For Al4GaInSb6 (P3m1), we searched for the biaxial strain in the (0001) plane at which the minimum direct gap equals 0.65 eV to within 0.01 eV, using HSEsol as implemented in VASP 6.6.1. All structures were taken from an earlier relaxation with PBE. The setting can take only the values -0.8, 0, +0.8 and +1.6 %, and no other values were available for the calculations.

The first run, at 0 %, gives 0.78 eV. This lies above the target. To learn in which direction the value changes, a second run was made at +1.6 %, giving 0.66 eV. That result lies within the tolerance, so the search stops after two runs.